The question is at which strain along [100] under uniaxial stress the volume per atom of ZrSnPb2O6 (Pmm2) reaches 14.68 Å³, within 0.01 Å³. Calculations with SevenNet-0 in SevenNet answer it. Runs are available only at the following settings: -1.5, -0.75, 0, +0.75 and +1.5 %.

Run one is at 0 %. It gives 14.73 Å³. It is known that stretching a crystal usually gives it more volume. The value reached so far is too high. The next run therefore uses -1.5 %. Its result is 14.63 Å³. By a linear estimate, the target lies near -0.75 %. The next run uses -0.75 %, which is nearest. It gives 14.68 Å³. This value counts as a match for the target of 14.68 Å³. The search ends here.

The runs are summarized below. The rows follow the sequence of calculations.

| strain (%) | volume per atom (Å³) |
|---|---|
| 0 | 14.73 |
| -1.5 | 14.63 |
| -0.75 | 14.68 |